## A target volume per atom among crystals that contain silicon

The search here runs through 10 crystals that contain silicon, looking for a volume per atom of 15.66 Å³ within 0.30 Å³. Each candidate is calculated in turn with PBE, using VASP.

The table below lists the mean atomic mass of each candidate, known beforehand.

```
candidate    structure  mean atomic mass (u)
NiPd3Pt2Si3       Amm2                    95
Ti4PdPt3Si8         Pm                    69
Si2PbN4             Pm                    46
Al2Ni7Si2        P-6m2                    47
HgSiAsN           P3m1                    79
CoIrSiGe          P2_1                    88
Tm2Ni3Si5         Ibam                    65
SiGe4SnN8          I-4                    39
HfSiGe2O6       P4/mmm                    45
Si4Ge3Sn2Pb         Pm                    77
```

For crystals that contain silicon, earlier calculations suggest that the volume per atom is mostly larger when the mean atomic mass is higher. The choice of candidates follows that trend. Starting with Tm2Ni3Si5, the calculation gives 14.77 Å³. To bring the value up, a crystal with a higher mean atomic mass is chosen: Si4Ge3Sn2Pb, at 77 u. It gives 26.46 Å³. By a linear estimate from the last two results, the target lies near a mean atomic mass of 66 u. The closest remaining candidate is Ti4PdPt3Si8, at 69 u, which yields 15.80 Å³. This crystal fits, and the search ends here.